The question was at which uniaxial strain along z the shortest interatomic distance of Ge (diamond) comes to 2.474 Å, within 0.001 Å. We answered it with r2SCAN calculations in the unnamed plane-wave code. Only the settings 0, +0.5, +1, +1.5, +2, +2.5 and +3 % can be computed.

We started at 0 % and obtained 2.457 Å. So far the result is too low. It is known that stretching a crystal usually moves its atoms apart. The search therefore moves to +0.5 %. There the value is 2.461 Å. The last two runs define a straight line that meets the target at roughly +2.13 %. The nearest setting we could use was +2 %, and it gave 2.474 Å. This meets the tolerance. In total, the search required three runs.